Finding the strain along [0001] under uniaxial stress that gives Hg2SeS (P3m1) a target density

The goal is the strain along [0001] under uniaxial stress that brings the density of Hg2SeS (P3m1) to 7.84 g/cm³, within 0.01 g/cm³. We calculate with PBEsol in VASP. For this question, the data set offers runs at -1, 0, +1 and +2 % and nowhere else.

The search begins at 0 %, which gives 7.80 g/cm³. Because the value is too low and stretching a crystal usually lowers its density, the search chooses −1 % next. That run returns 7.83 g/cm³. That matches the target of 7.84 g/cm³ within the tolerance, and the search ends after two runs.